**Setting the volume per atom of AlP (zinc blende) by adjusting the strain along [001] under uniaxial stress**

Using BLYP+D3(BJ) in SIESTA, I searched for the strain along [001] under uniaxial stress at which AlP (zinc blende) has a volume per atom of 20.540 Å³, within 0.008 Å³. Runs were only possible at -0.75, 0, +0.75 and +1.5 %, so the answer is limited to those points.

Starting at 0 %, the result is 20.483 Å³. Given that stretching a crystal usually gives it more volume and that the result is too low, +1.5 % is next. That run returned 20.592 Å³. The last two results, joined by a straight line, hit the target at roughly +0.78 %. So next is +0.75 %, giving 20.537 Å³. That is within tolerance of the target, so the search stops here.